Using VASP 6.6.1 and r2SCAN, we sought the biaxial strain in the (0001) plane at which the volume per atom of TiGeO4 (P312) comes to 21.32 Å³, with a tolerance of 0.04 Å³. The possible settings are -1, -0.5, 0, +0.5 and +1 %, and no others.

First result: 21.48 Å³, at +1 %.

The value so far is too high. Since stretching a crystal usually gives it more volume, the next setting is +0.5 %, which gives 21.30 Å³.

That is within tolerance, so no further run is needed. The search took two runs.